### Finding the biaxial strain in the (0001) plane at which Ga2SiTe (P3m1) reaches a target volume per atom

At which biaxial strain in the (0001) plane the volume per atom of Ga2SiTe (P3m1) comes to 24.93 Å³, within 0.08 Å³, is settled here by calculations with LDA in SIESTA. Within this work, runs are possible at -1, 0, +1 and +2 % and at no other settings.

A first run is made at 0 % and gives 25.15 Å³. It is known that stretching a crystal usually gives it more volume. With the present value too high, the next run therefore uses -1 %, which yields 24.73 Å³. Neither of the adjacent settings -1 % and 0 % meets the tolerance, although the target of 24.93 Å³ lies between their results. The closest result belongs to -1 %, with 24.73 Å³. A linear estimate between the two puts the crossing at roughly -0.5 %.